Target minimum direct gap for ZnSnO2 (Pm): search over pressure

The pressure is sought at which ZnSnO2 (Pm) has a minimum direct gap of 0.42 eV, to within 0.02 eV. The minimum direct gap is calculated with rev-vdW-DF2 using VASP 6.6.1. Runs can be performed at 0, 0.5, 1, 1.5 and 2 GPa, and at no other setting.

The search starts at 0 GPa, with a result of 0.68 eV. The first run used the extreme setting at one end of the available range, and its value was already too high. Only settings on one side of it could therefore bring the value down, and the next run used 1 GPa, which gave 0.49 eV.

A straight line through the last two runs reaches the target at about 1.37 GPa. The nearest available setting is 1.5 GPa, which gives 0.43 eV. This lies within the tolerance of the target value, and the search ends here.